We look for the pressure at which La2AlRuO6 (P4/mmm) has a mean nearest-neighbour distance of 2.060 Å, within 0.001 Å, and run PET-OMat-S calculations in UPET to find it. For this question, the data set offers runs at 0, 2.5, 5 and 7.5 GPa and nowhere else.

Starting at 7.5 GPa, the calculation gives 2.052 Å.

The current value is too low, and pressure usually brings the atoms closer together. The search therefore continues with 5 GPa, where it finds 2.060 Å.

This lies within the tolerance, so the search stops.